The task is to find, among 8 crystals with the rock-salt structure, a crystal with a maximum zone-centre phonon frequency without LO shift of 291.13 cm⁻¹. The tolerance is 8.00 cm⁻¹. The calculations use r2SCAN+D3(BJ) in VASP 6.6.1, one candidate at a time. The table below gives the volume per atom for each candidate. These values come from earlier calculations.

```
candidate  volume per atom (Å³)
KI                       43.212
SnC                      13.213
CsCl                     42.013
SiC                       8.066
KF                       18.457
AgI                      27.941
AgCl                     20.780
AgBr                     23.598
```

Earlier results for crystals with the rock-salt structure show a pattern. Those with a larger volume per atom mostly have a lower maximum zone-centre phonon frequency without LO shift. This guides our choice among them. The search begins with AgI, which gives 66.13 cm⁻¹. The value is too low. We therefore choose a crystal with a smaller volume per atom. That crystal is SiC, with 8.066 Å³. It gives 428.59 cm⁻¹. The last two results define a straight line. That line reaches the target at a volume per atom of about 15.603 Å³. Of the candidates left, SnC is nearest (13.213 Å³). It yields 285.98 cm⁻¹. This crystal meets the target within the tolerance. No further candidates are needed.